Share of Nb replaced by V required for a target density in TaNb3P4 (Cm)

For TaNb3P4 (Cm), the share of Nb replaced by V is sought at which the density equals 7.42 g/cm³ to within 0.06 g/cm³. The runs are done with PBEsol in VASP. Runs are available only at 0, 33.3, 66.7 and 100 %.

The run at 100 % comes first and gives 7.00 g/cm³. The starting setting lay at the limit of the range, and its value was below the target. All remaining candidates lay on one side of it. 33.3 % was tried next and gave 7.55 g/cm³.

The results at 33.3 % and 100 % bracket the target. At 66.7 %, between them, the value is 7.27 g/cm³. The search ends without a match. The target of 7.42 g/cm³ lies between the results for 33.3 % and 66.7 %, which are adjacent settings. Neither is within the tolerance. The nearer one is 33.3 %, with 7.55 g/cm³, and linear interpolation puts the target at about 49 %.

The runs described above are collected below in chronological order.

```
share replaced (%),density (g/cm³)
100,7.00
33.3,7.55
66.7,7.27
```